We look for the biaxial strain in the (0001) plane that brings the mean nearest-neighbour distance of GeSn3C2 (P3m1) to 2.2463 Å, allowing a deviation of 0.0006 Å. Each run uses PET-MAD-S 1.6 in UPET. Keep in mind that the crystal can be computed at -3.6, -2.4, -1.2 and 0 % only.

Starting at 0 %, we obtain 2.2576 Å. The value so far is too high. Since stretching a crystal usually moves its atoms apart, the next setting to try is -1.2 %, which gives 2.2534 Å. A linear estimate based on the last two runs gives about -3.2 %. Running at the nearest setting, -3.6 %, yields 2.2461 Å. That result is close enough to 2.2463 Å, and the search stops after three runs.